### Ni (fcc): reaching a target density by varying the share of Ni replaced by Al

This search concerns Ni (fcc). We want its density to come to 5.98 g/cm³, within 0.30 g/cm³, by choosing the share of Ni replaced by Al. Each setting is calculated with MACE-MPA-0 in MACE. Settings in between cannot be run. The allowed settings are 0, 25, 50, 75 and 100 %.

A first run at 100 % gives 2.72 g/cm³. The first run was made at an extreme setting. Its result was too low. That leaves only the settings on one side. The next choice is 75 %, which gives 4.21 g/cm³.

Draw a straight line through the last two results. It meets the target near 45 %. The closest setting we can use is 50 %, which gives 5.93 g/cm³. The tolerance is met. The search took three runs in total.